**Locating a crystal with a chosen electronic permittivity among crystals of three elements**

We searched 15 crystals of three elements for an electronic permittivity of 2.87 (within 0.20). The electronic permittivity of each candidate was computed in turn with r2SCAN in the unnamed code.

Each candidate's minimum direct gap is already available from earlier calculations, and we list these values here.

```
candidate,minimum direct gap (eV)
LaVO4 (I4_1/amd),3.475
NbAlO4 (C2/m),4.267
MgCdTe2 (Pmc2_1),2.063
MgGeO3 (R-3),4.994
ZrHf3O8 (I-42m),5.060
GaInO3 (P6_3/mmc),2.460
SrBi2O6 (P-31m),2.015
Li2PtH6 (Fm-3m),4.920
ZrSnO3 (R3m),3.202
ZrSiO4 (P2_1/c),3.259
YGa2N3 (P-3m1),1.821
PbClF (P4/nmm),3.902
Ga2BP3 (Cmc2_1),1.803
CsMgBr3 (P6_3/mmc),4.939
Si2GeN4 (P1),4.404
```

We are guided by earlier results for crystals of three elements, in which a larger minimum direct gap mostly came with a lower electronic permittivity.

For MgCdTe2, the first candidate, we obtain 5.97.

To bring the result down, we pick a crystal with a larger minimum direct gap, namely NbAlO4 (4.267 eV), and obtain 3.90.

Being above the target, this calls for a candidate with a larger minimum direct gap. CsMgBr3, at 4.939 eV, gives 2.92.

The result falls within the tolerance, so this is the crystal the search was after.